We're looking among 10 crystals of space group P-4m2 for one with a refractive index of 1.673, to within 0.070. We work through them one by one, using PBEsol in VASP. Here is the band gap of each candidate, from earlier calculations:

```
candidate      band gap (eV)
TiGe3O8                  3.6
Ga4AsP3                  1.3
Zr3SiO8                  1.7
Mg2SeS                   2.7
Ti3SiO8                  3.4
Lu2TaNbSi4O16            2.8
Be2TeSe                  1.7
Hf3SiO8                  1.9
Na2MgSe2                 2.2
ZrTiCo2As2               1.1
```

For crystals of space group P-4m2, a larger band gap has mostly gone with a lower refractive index in earlier results, so that's a useful guide here.

The first candidate is Lu2TaNbSi4O16, which gives 2.076.

Since the result is above the target, we pick Ti3SiO8 with its larger band gap of 3.4 eV. That gives 1.711.

This crystal fits, and the search ends after two runs.